**Setting strain along [11-20] under uniaxial stress so that Ga2AsP (R3m) has the wanted density**

Question: at which strain along [11-20] under uniaxial stress does the density of Ga2AsP (R3m) reach 4.719 g/cm³, within 0.005 g/cm³? Answered with PET-OMAD-S calculations in UPET. Only the settings -2, -1, 0, +1 and +2 % are open for runs.

At 0 % the calculation gives 4.765 g/cm³.

So far the result is too high. Because stretching a crystal usually lowers its density, the search moves to +2 %. The result there is 4.721 g/cm³. That is near enough to 4.719 g/cm³, so the search ends after two runs.